Our goal was a mean nearest-neighbour distance of 2.406 Å, within 0.001 Å, for RuSi (P2_13). The question was which thickness of a film with (001) faces gave this, and we found out by calculation with PBE in the unnamed code. We could only run calculations at 7.1, 11.8, 16.6 and 21.3 Å, so we limited the search to these settings.

Our first run was at 16.6 Å. It gave 2.399 Å.

Too low. One run did not tell us the direction, so we made a second one at 21.3 Å and got 2.397 Å.

The value moved in the wrong direction, so the next run was on the other side, at 7.1 Å. It gave 2.425 Å.

With the target between the results at 7.1 Å and 16.6 Å, we chose 11.8 Å as the next setting. It gave 2.406 Å.

That was close enough, and the search ended here.

To review the procedure, the table below shows every run in the order in which it was performed.

```
thickness (Å)  mean nearest-neighbour distance (Å)
16.6                                         2.399
21.3                                         2.397
7.1                                          2.425
11.8                                         2.406
```